The aim is to find the biaxial strain in the (001) plane at which the minimum direct gap of BaNaZrBiO6 (F-43m) reaches 2.64 eV, to within 0.04 eV. This is determined from calculations with HSE06@PBE in GPAW. These calculations start from structures that had already been relaxed with PBE. Runs can be carried out at -2.4, -1.2, 0, +1.2 and +2.4 %, and nowhere in between.

The first run, at -1.2 %, gives 3.07 eV. Too high, but with only one point the direction is unclear. A second run at +1.2 % gives 2.66 eV. This meets the target within the tolerance, so the search is complete after two runs.